## Selecting from films that contain magnesium by electron affinity

Which of 8 films that contain magnesium has an electron affinity of 4.4 eV within 0.1 eV? Electron affinity is calculated one candidate at a time with PBEsol+D3(BJ) in SIESTA 5.4.2. Geometries come from a relaxation with PBE.

The band gap of the candidates, from earlier calculations:

```
candidate,crystal structure,film,band gap (eV)
MgPbO2(100),P4/nmm,9.6 Å,1.49
MgZn2CdO4(11-20),P3m1,8.4 Å,1.35
Mg2SeS(11-20),R3m,10.3 Å,2.82
MgSnAs2(110),I-42d,6.5 Å,0.49
MgZn3O4(11-20),P3m1,6.6 Å,1.92
MgZn3Se2S2(11-20),P3m1,4.0 Å,3.23
MgBe3O4(010),Cm,4.3 Å,3.79
Mg2ZnO3(010),Immm,6.4 Å,2.52
```

Earlier results for films that contain magnesium show that a larger band gap mostly goes with a smaller electron affinity. This guides the choice of candidates. Starting with MgZn3O4(11-20): electron affinity 4.0 eV. Since the target is undershot, the next candidate is MgPbO2(100), whose band gap is smaller at 1.49 eV, and it returns 3.4 eV. Contrary to the rule of thumb, MgPbO2(100) moved the result away from the target. Something besides band gap matters here. The search goes on. Since the result falls short, the next pick has a smaller band gap: MgSnAs2(110) at 0.49 eV, yielding 4.6 eV. Above the target, so a larger band gap is tried next. MgZn2CdO4(11-20), at 1.35 eV, gives 4.4 eV. MgZn2CdO4(11-20) meets the target with 4.4 eV, after four runs.